# Screening crystals that contain mercury for a target maximum zone-centre phonon frequency without LO shift

We are looking for a crystal among 12 crystals that contain mercury whose maximum zone-centre phonon frequency without LO shift is 163 cm⁻¹, to within 6 cm⁻¹. Each candidate is calculated with PBEsol in the unnamed code, one after the other. The table below lists the mean nearest-neighbour distance of each candidate, taken from earlier calculations.

```
candidate	mean nearest-neighbour distance (Å)
ZnCd2Hg2S5 (Cm)	2.4461
ZnHg3Te4 (P-43m)	2.7109
Hg6SeS5 (P3m1)	2.5529
GaHg3N (Pm-3m)	2.5369
MnNi2Hg (Heusler)	2.5808
Hg3Te2S (P3m1)	2.6789
Zn3HgTeS3 (Cm)	2.4050
Hg3As2 (Pn-3m)	2.7793
Zn3Hg2SeS4 (I-4m2)	2.4056
MgZnHgTe3 (P3m1)	2.7089
Zn2Cd3Hg3Se8 (Cmm2)	2.5261
Cd4HgS5 (I-4)	2.5231
```

A useful guide comes from earlier results for crystals that contain mercury: where the mean nearest-neighbour distance is larger, the maximum zone-centre phonon frequency without LO shift is mostly lower.

1. The search begins with MgZnHgTe3, with a maximum zone-centre phonon frequency without LO shift of 259 cm⁻¹.
2. The result is above the target, which points to a crystal with a larger mean nearest-neighbour distance. Next is Hg3As2 (2.7793 Å), giving 139 cm⁻¹.
3. This falls short of the target. A candidate with a smaller mean nearest-neighbour distance is needed, and ZnHg3Te4, with a mean nearest-neighbour distance of 2.7109 Å, gives 165 cm⁻¹.

This time the result is within the tolerance: ZnHg3Te4 has 165 cm⁻¹, found after three runs.